Objective: one of 11 crystals that contain zinc with a minimum direct gap of 0.7 eV, to within 0.1 eV. Method: PBEsol+U in the unnamed code, one candidate per run.

The candidates and their known mean atomic mass:

```
candidate      structure  mean atomic mass (u)
MgZnO2              R-3m                 30.42
ZnAlInO4             R3m                 38.74
Mg3Zn2CdSe6         P31m                 65.83
ZnTe         zinc blende                 96.49
CdZnS2               R3m                 60.48
Zn2TeSe             P3m1                 84.33
Mg3Zn2CdO6          P31m                 34.34
MgZnSe2             P3m1                 61.91
ZnCdSe2              R3m                 83.93
Mg3Zn2CdTe6         P31m                 90.14
BaZnSO              Cmcm                 62.69
```

Candidates are ordered using a trend found earlier for crystals that contain zinc, in which a higher mean atomic mass mostly goes with a smaller minimum direct gap.

1. The first candidate, ZnAlInO4, gives a minimum direct gap of 2.3 eV.
2. This is above the target, so the next candidate has a higher mean atomic mass: Zn2TeSe, with a mean atomic mass of 84.33 u. It gives 0.5 eV.
3. From a linear fit to the last two results, the target corresponds to a mean atomic mass near 79.26 u. ZnCdSe2, at 83.93 u, is calculated next: 0.7 eV.

This crystal meets the criterion. The search ends after three runs.